Among 13 films that contain antimony, one with a surface energy of 0.520 J/m² within 0.030 J/m² is the goal. We compute the surface energy candidate by candidate with PET-OMat-S in UPET.

The following table reports the mean nearest-neighbour distance of each candidate as known from earlier calculations.

| candidate | crystal structure | film | mean nearest-neighbour distance (Å) |
|---|---|---|---|
| InPd2Sb(100) | Pmma | 7.9 Å | 2.7152 |
| InBiSbAs(11-20) | R3m | 6.2 Å | 2.8664 |
| Ru2Sb2TeS(001) | P2_1 | 6.0 Å | 2.4257 |
| Ga2SbAs(010) | Pmc2_1 | 21.9 Å | 2.5467 |
| B3BiSbAs(11-20) | P3m1 | 7.3 Å | 2.1650 |
| InSb(110) | zinc blende | 11.5 Å | 2.8635 |
| Al3In2Sb5(11-20) | R3m | 4.5 Å | 2.6880 |
| Al3Ga3Sb2As3P(010) | Cm | 6.1 Å | 2.4725 |
| Ga5SbAs4(100) | Imm2 | 8.1 Å | 2.4943 |
| AlGa2SbAs2(100) | Imm2 | 8.3 Å | 2.5108 |
| Ge2Sb2Te5(010) | Cm | 12.2 Å | 2.8235 |
| BiSbSe3(100) | Pnma | 11.6 Å | 2.7251 |
| GeSb2Te4(10-11) | R-3m | 7.5 Å | 2.8575 |

Among films that contain antimony, a larger mean nearest-neighbour distance mostly goes with a lower surface energy, as earlier results show. The search uses this to pick candidates. The search starts with InPd2Sb(100), whose surface energy comes out at 0.453 J/m². To raise the result, the next candidate is Al3In2Sb5(11-20), whose mean nearest-neighbour distance of 2.6880 Å is smaller. It gives 0.373 J/m². The result for Al3In2Sb5(11-20) moves away from the target, against the rule of thumb, so the mean nearest-neighbour distance is not all that matters. The search goes on. Since the value is too low, the search moves to Ga2SbAs(010), whose mean nearest-neighbour distance is smaller at 2.5467 Å. Its result is 0.386 J/m². Too low, so we pick a crystal with a smaller mean nearest-neighbour distance. The choice is Al3Ga3Sb2As3P(010), at 2.4725 Å, which gives 0.578 J/m². From the last two results, a linear estimate places the target at a mean nearest-neighbour distance of about 2.4949 Å. We choose Ga5SbAs4(100), whose mean nearest-neighbour distance of 2.4943 Å is nearest, and obtain 0.500 J/m². With this result, the search has found the crystal it looks for.